The question is which of the 11 crystals that contain tin reaches a Young's modulus of 49.28 GPa within 6.00 GPa. Each candidate gets its own calculation with MACE-MPA-0 in MACE. Earlier calculations give the formation energy for each candidate. They are listed below.

```json
[
  {"candidate": "Hf2Ge3SnO9 (P3m1)", "formation energy (eV/atom)": -2.2646},
  {"candidate": "Li2CdSi2Sn (R3m)", "formation energy (eV/atom)": -0.0719},
  {"candidate": "Ge4SnPb3 (Pmm2)", "formation energy (eV/atom)": 0.1986},
  {"candidate": "SnO2 (Pbca)", "formation energy (eV/atom)": -1.7704},
  {"candidate": "Li2MnSnS4 (I-42m)", "formation energy (eV/atom)": -0.8638},
  {"candidate": "LiAu2Sn2Pb (R3m)", "formation energy (eV/atom)": -0.2588},
  {"candidate": "Cu3Ag3Sn2 (P-6m2)", "formation energy (eV/atom)": 0.0652},
  {"candidate": "Ba2SrZr2SnO9 (Cmmm)", "formation energy (eV/atom)": -3.0287},
  {"candidate": "ScGe4Sn3 (Pm-3m)", "formation energy (eV/atom)": 0.0387},
  {"candidate": "MgSnN2 (P-6m2)", "formation energy (eV/atom)": -0.2954},
  {"candidate": "Zn3Al2SnO8 (Cm)", "formation energy (eV/atom)": -2.1587}
]
```

In crystals that contain tin, formation energy and Young's modulus mostly move in opposite directions, according to earlier results. So a higher formation energy points to a lower Young's modulus. This guides the choice. The search starts with Hf2Ge3SnO9. The result is 114.31 GPa. That is too high. The next candidate has a higher formation energy. It is Li2MnSnS4, at -0.8638 eV/atom, and it gives 45.33 GPa. This crystal is the one sought. No further candidates need checking.